Among 11 films that contain oxygen, the one with an electron affinity of 4.3 eV, within 0.1 eV, was sought by calculating one candidate after another with LDA in the unnamed code.

Previous calculations supply the mean nearest-neighbour distance for all candidates, listed in the table that follows.

```
candidate       crystal structure    film  mean nearest-neighbour distance (Å)
Sr2HfSnO6(100)               I4/m   8.5 Å                               2.0848
NaNbO3(11-20)                 R3c  10.8 Å                               1.9501
SiGeN2O(100)                 P2_1  14.3 Å                               1.6747
Ag2O(111)                   Pn-3m  10.7 Å                               2.0103
CeO2(100)                I4_1/amd   8.5 Å                               2.1271
YBiTeO2(100)                 I4mm   3.9 Å                               2.2879
La3LuO6(010)                   Cm   7.7 Å                               2.2104
CdO(10-10)               wurtzite   6.2 Å                               2.0784
HfO2(100)                P4_2/nmc  19.5 Å                               2.0287
ZrSi3O8(100)                 Cmmm   8.9 Å                               1.7571
SiO2(001)                  rutile   9.4 Å                               1.7049
```

Since earlier results for films that contain oxygen mostly pair a larger mean nearest-neighbour distance with a smaller electron affinity, candidates were chosen with this in mind. The first calculation, for ZrSi3O8(100), gives an electron affinity of 5.1 eV. Since the result lies above the target, the next candidate has a larger mean nearest-neighbour distance. It is NaNbO3(11-20), at 1.9501 Å, and it gives 4.2 eV. That matches 4.3 eV within the tolerance, so this crystal is the one being looked for.